Using PBE in FLEUR MaX-R8.1, we look for the strain along [0001] under uniaxial stress at which the band gap of WMoSeS3 (P3m1) comes to 0.623 eV, with a tolerance of 0.010 eV. Before these calculations, we relax the crystal structures with PBE+D3(BJ). The calculations are possible at -4.5, -3, -1.5 and 0 % and at no other setting.

The search starts at -4.5 %, where the result is 0.422 eV. I start at one end of the range, and the result falls short. This leaves settings on one side only. With -3 %, the value becomes 0.525 eV. A linear estimate from the last two points puts the target at about -1.6 %. The closest setting available is -1.5 %, and it yields 0.620 eV. The search stops here, with three runs in total, because this value matches 0.623 eV closely enough.

Here are all the runs described above, listed from first to last:

```
strain (%),band gap (eV)
-4.5,0.422
-3,0.525
-1.5,0.620
```